**Selection of crystals that contain iodine by Young's modulus**

Among 8 crystals that contain iodine, one with a Young's modulus of 18.85 GPa, within 0.20 GPa, was sought. Candidates were calculated one after another with rev-vdW-DF2, using Quantum ESPRESSO.

Below, each candidate is listed with its volume per atom, taken from earlier calculations.

| candidate | structure | volume per atom (Å³) |
|---|---|---|
| HgI2 | P4_2/nmc | 40.714 |
| PI3 | P6_3 | 38.523 |
| SnI4 | P-43m | 45.823 |
| TlI | CsCl type | 37.198 |
| TlI | Cmcm | 38.937 |
| PbIBr | P3m1 | 38.681 |
| AuI | P4_2/ncm | 32.306 |
| TlI | rock salt | 42.725 |

The choice of candidates followed earlier results for crystals that contain iodine, in which a larger volume per atom mostly came with a lower Young's modulus.

1. The search began with TlI (rock salt), which gave 17.80 GPa.
2. The result was too low, so a crystal with a smaller volume per atom was taken next: HgI2, whose volume per atom is 40.714 Å³. It gave 14.52 GPa.
3. Contrary to the rule of thumb, HgI2 gave a value further from the target. The volume per atom alone did not decide the outcome. To raise the value, TlI (CsCl type) was calculated next, its volume per atom being 37.198 Å³ and thus smaller. The result was 24.75 GPa.
4. A straight line through the last two results put the target at a volume per atom of about 39.226 Å³. Of the remaining candidates, TlI (Cmcm) came nearest, at 38.937 Å³, and it gave 18.74 GPa.

The crystal therefore met the requirement, and the search stopped here.